This study addressed the biaxial strain in the (11-20) plane required for a density of 7.750 g/cm³ in LiFe3Co3Ge4 (R3m), within 0.008 g/cm³. The density was calculated with PET-OMat-S using UPET. Only the settings -0.5, 0, +0.5 and +1 % were available for the calculations.

The starting point was +0.5 %, with a result of 7.641 g/cm³. It is known that stretching a crystal usually lowers its density. As the current value was too low, 0 % was tried next and yielded 7.694 g/cm³. A straight line through the last two runs reached the target at about −0.53 %. The nearest available setting, −0.5 %, gave 7.745 g/cm³. The result was accordingly accepted as matching the target of 7.750 g/cm³, and the search was stopped.

All runs described above are listed below in the order in which they were carried out.

| strain (%) | density (g/cm³) |
|---|---|
| 0.5 | 7.641 |
| 0 | 7.694 |
| −0.5 | 7.745 |